Using PBEsol in the unnamed plane-wave code, we look for the pressure at which TiSi2 (Cmcm) has a volume per atom of 13.23 Å³, give or take 0.07 Å³. The settings we can compute are limited to -2, -1, 0, 0.3, 0.7, 1.5, 3, 5, 7.5, 10 and 15 GPa.

The first run, at 0 GPa, gives 13.91 Å³. The value so far is too high. Since pressure lowers the volume per atom, the next setting to try is 3 GPa, which gave 13.62 Å³. Drawing a straight line through the last two results puts the target at about 7.03 GPa. We run at 7.5 GPa, the closest setting available, and get 13.24 Å³. That is inside the tolerance for a target of 13.23 Å³, so we stop after three runs.

For reference, here are all the runs described above, in the order we made them.

```json
[
  {"pressure (GPa)": 0, "volume per atom (Å³)": 13.91},
  {"pressure (GPa)": 3, "volume per atom (Å³)": 13.62},
  {"pressure (GPa)": 7.5, "volume per atom (Å³)": 13.24}
]
```